This search covers 13 crystals that contain zirconium. The target is a density of 14.0 g/cm³, with a tolerance of 0.2 g/cm³, and I calculate the candidates singly with PET-OMat-S in UPET 0.3.1. The mean atomic mass of each candidate is already known and is listed below.

```
candidate    structure  mean atomic mass (u)
Zr3TiAl3Ga          Pm                    59
ZrHf2TiO8         Amm2                    52
ZrAu2           I4/mmm                   162
ZrAl3       Cu3Au type                    43
ZrSiN2            Pmmn                    37
ZrTaCu2           Pmma                   100
ZrHf2BCN            Pm                    81
ScZrInC          P-6m2                    66
Zr2Hf3N5          R-3m                    79
ZrHf4TiN6         C2/m                    78
ZrCrO3            Pnma                    38
Zr2VCN2           P3m1                    46
ZrV2N3           P-3m1                    39
```

To choose the next candidate, I relied on earlier results for crystals that contain zirconium: in these, a higher mean atomic mass mostly comes with a higher density.

1. The first calculation, for ZrAl3, gives 4.1 g/cm³.
2. The value is below the target. I therefore chose ZrAu2, with its higher mean atomic mass of 162 u, and got 14.1 g/cm³.

This is the crystal I was looking for, so the search ends after two runs.